Sought is the strain along [001] under uniaxial stress that brings the volume per atom of Li2CdSiS4 (I-4) to 20.860 Å³, to within 0.005 Å³, as calculated with r2SCAN in GPAW 26.7.0. Results can be obtained for -3, -2, -1 and 0 %, and for no other settings.

A first calculation at 0 % yields 20.950 Å³. Here the value is too high. It is known that stretching a crystal usually gives it more volume, so -2 % is chosen next. The run gives 20.888 Å³. The straight line through the last two points meets the target near -2.9 %. Next, then, is -3 %, with 20.857 Å³. Since this lies within the tolerance of the target value, no further runs are needed.